Calculations with PBE in Quantum ESPRESSO are used to find the thickness of a hydrogen-capped film with (11-20) faces at which the band gap of SiGe (R-3m) equals 2.1 eV within 0.1 eV. Only the settings 4, 6, 7.9 and 9.9 Å are available for calculation, and no values in between can be run.

The search begins at 7.9 Å, with a result of 1.1 eV. The value is too low. One run gives no direction, so the next run is at 9.9 Å, giving 1.0 eV. The step took the result further from the target, so the search turns to 6 Å. It gives 1.4 eV. The result moved the right way, though not far enough. At 4 Å, the next run gives 2.1 eV. Since the result is within the tolerance, the search ends.